The aim here is to find the biaxial strain in the (0001) plane at which the minimum direct gap of Y2Se2S (P-6m2) reaches 2.810 eV, within 0.005 eV. This is done with calculations using G0W0@PBE in ABINIT 10.8.3. A separate method, PBEsol, was used to relax the crystal structures before these calculations were made. It should be kept in mind that runs are possible only at -1, 0, +1 and +2 %.

The search starts at 0 %, where the result is 2.844 eV. The result lies above the target, but with only one run it is not clear which way to move. A second run at −1 % gives 2.879 eV.

From the last two runs, a straight line would reach the target near +1.0 %. Since the nearest available setting is +1 %, the next run uses it and gives 2.809 eV. This result is close enough to the target of 2.810 eV, and the search stops after three runs.